A crystal with a target formation energy among crystals of space group P4/mmm

Among 9 crystals of space group P4/mmm, a crystal with a formation energy of -1.977 eV/atom is sought, with a tolerance of 0.100 eV/atom. Each candidate is calculated in turn, using PBEsol in CP2K 2026.2. The table below gives the known mean atomic mass for every candidate.

| candidate | mean atomic mass (u) |
|---|---|
| AlW | 105.4 |
| CsSnBrCl2 | 80.5 |
| Hg2Ir | 197.8 |
| Sn2TeSe | 111.0 |
| Ca2TiNbO6 | 31.7 |
| ReMo3 | 118.5 |
| Ba2ScNbO6 | 50.9 |
| CsRbCl2 | 72.3 |
| Sr2TiSnO6 | 43.8 |

Among crystals of space group P4/mmm, a higher mean atomic mass mostly goes with a higher formation energy, as earlier results show. The search uses this to choose the next candidate.

The first calculation is for CsSnBrCl2. It yields a formation energy of -1.487 eV/atom. Since the result lies above the target, a crystal with a lower mean atomic mass is taken next: Ba2ScNbO6, at 50.9 u, which gives -3.167 eV/atom. A straight line through the last two results puts the target at a mean atomic mass of about 71.9 u. Of the crystals left, CsRbCl2 comes nearest (72.3 u) and gives -1.982 eV/atom. The result meets the target of -1.977 eV/atom within the tolerance. This crystal is the one sought, and the search ends after three runs.